Let's find which pressure brings the density of La2ScFeSe6 (Fm-3m) to 6.331 g/cm³, within 0.010 g/cm³. The calculations use PBEsol in VASP 6.6.1. Runs exist for 0, 1, 2 and 3 GPa. Those are the only settings we can pick from.

We start at 0 GPa and get 6.210 g/cm³. The value so far is too low. We know that pressure raises the density, so the next setting should lie on the side that corrects this. That points to 1 GPa, which gives 6.284 g/cm³. If we draw a straight line through the last two runs, it reaches the target at about 1.6 GPa. The nearest setting we can use is 2 GPa, and that gives 6.357 g/cm³. The search ends without a match. Settings 1 GPa and 2 GPa are neighbours, and the target of 6.331 g/cm³ lies between their results, but neither result is within the tolerance. The closer of the two is 2 GPa, at 6.357 g/cm³. Drawing a straight line between the two results, the target would be reached at about 1.6 GPa.